**Search among crystals of space group P3m1 that contain selenium for a target band gap**

The aim is to find, among 13 crystals of space group P3m1 that contain selenium, one with a band gap of 0.17 eV, within 0.03 eV. Candidates are calculated one after the other with PBE in SIESTA 5.4.2. The crystal structures were relaxed beforehand with PBEsol. For each candidate, the mean atomic mass is known in advance. The table lists it.

| candidate | mean atomic mass (u) |
|---|---|
| HgCdSe2 | 118 |
| ZnBeCd4Te4Se2 | 99 |
| ZnCd4HgTe4Se2 | 115 |
| Cr5FeTe3Se3 | 78 |
| Zn2HgTe2Se | 111 |
| Cd8Te3Se5 | 105 |
| ZnCdSeS | 72 |
| Hg6SeS5 | 120 |
| PdTeSe | 104 |
| Zn6SeS5 | 53 |
| Zn5CdTe5Se | 96 |
| Cu3TeSe2 | 79 |
| Cd4HgSe5 | 105 |

Previous results on crystals of space group P3m1 that contain selenium indicate that the band gap is mostly smaller when the mean atomic mass is higher. This trend directs the search. For ZnCdSeS, the first candidate, the band gap is 0.76 eV. The result exceeds the target. Next comes Zn5CdTe5Se, whose mean atomic mass is higher at 96 u. Result: 0.65 eV. Above target, so the next candidate is ZnCd4HgTe4Se2, with a higher mean atomic mass of 115 u. It gives 0.17 eV. The search ends with this crystal.